Our goal is to find, among 11 crystals of three elements, a crystal with a maximum zone-centre phonon frequency without LO shift of 213.67 cm⁻¹, to within 20.00 cm⁻¹. The maximum zone-centre phonon frequency without LO shift is calculated with SevenNet-l3i5 in SevenNet 0.13.0, one candidate at a time.

We start from what earlier calculations tell us about the mean nearest-neighbour distance of each candidate:

| candidate | mean nearest-neighbour distance (Å) |
|---|---|
| Cu5PdSn2 (Pmm2) | 2.6599 |
| NbAlRu2 (P4/mmm) | 2.6622 |
| CoAuAs2 (P-3m1) | 2.4647 |
| ZnCuO2 (R-3m) | 2.1479 |
| BiSbTe3 (Immm) | 3.1096 |
| Cd6TeS5 (P3m1) | 2.5852 |
| MnZnO2 (P3m1) | 2.0254 |
| ScTaO4 (Pnc2) | 1.9634 |
| ScInSe3 (R-3c) | 2.6031 |
| CoPdF4 (Cmmm) | 2.0498 |
| InFeO3 (R3c) | 2.0293 |

To choose the next candidate, we lean on earlier results for crystals of three elements, which show that those with a larger mean nearest-neighbour distance mostly have a lower maximum zone-centre phonon frequency without LO shift. Our first choice is ZnCuO2, and we get 434.55 cm⁻¹. The result exceeds the target, so a larger mean nearest-neighbour distance is needed. ScInSe3 has 2.6031 Å and gives 225.21 cm⁻¹. So this crystal is the one we wanted, and we are done.